### Biaxial strain in the (001) plane required for a given density of Si2GeSnO8 (P2/m)

At which biaxial strain in the (001) plane does Si2GeSnO8 (P2/m) attain a density of 5.525 g/cm³, within 0.008 g/cm³? The question was addressed by a series of PBEsol calculations in GPAW. Of all conceivable settings, runs are possible only at -0.75, 0, +0.75 and +1.5 %.

An initial calculation at 0 % resulted in 5.580 g/cm³.

Because stretching a crystal usually lowers its density, a result that is too high indicates on which side the next setting lies. +0.75 % was therefore run, giving 5.542 g/cm³.

Since the target was approached but not reached, the setting was taken further to +1.5 %, where 5.504 g/cm³ was obtained.

It was found that 5.525 g/cm³ falls between the results for +0.75 % and +1.5 %, which are neighbouring settings, while neither result is within the tolerance. The search was therefore ended without a match. +0.75 % is the closest, at 5.542 g/cm³. A linear estimate places the target at about +1.09 %.